The aim is a volume per atom of 20.3 Å³, within 0.6 Å³, among 11 crystals that contain silicon. Each candidate gets its own PBE calculation in VASP 6.6.1.

Already available for every candidate is the mean atomic mass, listed here.

```
candidate  structure  mean atomic mass (u)
SiBr5          P-62m                  71.3
Si3N2          Pm-3m                  22.5
Si2N            C222                  23.4
SiB            P-6m2                  19.4
NiMoSi3       P6/mmm                  47.8
Mg3Si         I4/mmm                  25.2
LiSi3N2       P4/mmm                  19.9
SiSe4          Pm-3m                  68.8
La2SiF        P4/nmm                  81.2
Si2As3          R-3c                  56.2
SiBBr            R3m                  39.6
```

Guiding the choice: in earlier results for crystals that contain silicon, those with a higher mean atomic mass mostly had a larger volume per atom.

A first calculation on SiB returns 14.5 Å³.

The result lies below the target, so the search moves to a higher mean atomic mass. SiBBr, at 39.6 u, gives 18.2 Å³.

A linear estimate from the last two results places the target near a mean atomic mass of 51.1 u. The closest remaining candidate is NiMoSi3 (47.8 u), which gives 18.3 Å³.

Too low. Next is Si2As3, which has a higher mean atomic mass (56.2 u), giving 19.8 Å³.

That matches the target within tolerance, and the search ends with this crystal.